At which thickness of a film with (010) faces does the surface energy of TaNbO5 (P2_1/m) reach 0.754 J/m², within 0.007 J/m²? Calculations with CHGNet 0.3.0+D3(BJ) in the chgnet package answer this. At settings other than 3.8, 5.7, 7.7 and 9.6 Å, no runs can be done.

With 7.7 Å as the starting point, the value is 0.696 J/m².

Since the value is too low and a single run cannot tell the direction, 5.7 Å is tried next, giving 0.662 J/m².

Wrong direction. Turning to the other side, a run at 9.6 Å gives 0.753 J/m².

The target of 0.754 J/m² is met within the tolerance, and the search is complete after three runs.